## Setting the band gap of ZnCd2C3N6 (C2/m) by biaxial strain in the (010) plane

This memo records a search for the biaxial strain in the (010) plane at which ZnCd2C3N6 (C2/m) has a band gap of 3.46 eV, within 0.01 eV, using HSE06 in the unnamed plane-wave code. Structural relaxation was done separately, with r2SCAN, prior to these calculations. The accessible settings are limited to -1, 0, +1 and +2 %.

The first run, at 0 %, gives 3.53 eV.

Too high. To establish the direction, the next run is at +1 %, which gives 3.46 eV.

The target of 3.46 eV is met within tolerance, and the search stops here.